**Searching crystals that contain osmium for a target longitudinal speed of sound**

Here the question is which of 10 crystals that contain osmium gives a longitudinal speed of sound of 4.42 km/s. A deviation of 0.07 km/s is allowed. The longitudinal speed of sound is calculated candidate by candidate, using PBE in the unnamed code.

The table below shows the volume per atom for each candidate. These values come from earlier calculations.

| candidate | structure | volume per atom (Å³) |
|---|---|---|
| OsSbP | Pmn2_1 | 18.34 |
| K2OsMoO6 | P4/mmm | 12.16 |
| OsS2 | Pa-3 | 15.13 |
| OsAsP | Pmn2_1 | 16.14 |
| OsO3 | ReO3 type | 13.27 |
| Ti8Mn4BeOs3 | Pm-3m | 13.88 |
| Ti8Mn4Be3Os | Pm-3m | 13.36 |
| NbOsO4 | Cmmm | 11.45 |
| OsBiP | Pmn2_1 | 19.65 |
| OsAs2 | Pnnm | 17.39 |

Earlier results for crystals that contain osmium show a trend. Those with a larger volume per atom mostly have a lower longitudinal speed of sound. This guides the choice. Ti8Mn4BeOs3 is calculated first. The result is 5.65 km/s. The value is too high. The next crystal, OsAs2, has a larger volume per atom: 17.39 Å³. It gives 5.47 km/s. Too high. The next candidate needs a larger volume per atom. That is OsBiP, at 19.65 Å³. Its result is 4.45 km/s. The search ends here. This crystal is the one sought.